# Tuning Ta (bcc) to a target change in volume per atom by way of the pressure

For Ta (bcc), the pressure is varied until the change in volume per atom is -1.05 % within 0.10 %. Each run is a spline MEAM calculation in LAMMPS. We can run at 2, 4, 6 and 8 GPa, nothing in between.

Starting at 6 GPa: -2.97 %. The value is below the target. A single run says nothing about direction, so 8 GPa is tried as well and gives -3.89 %.

The last two runs give a linear estimate of about 1.8 GPa. Nearest available: 2 GPa, with -1.01 %. The search ends with this run, as the result lies within the tolerance.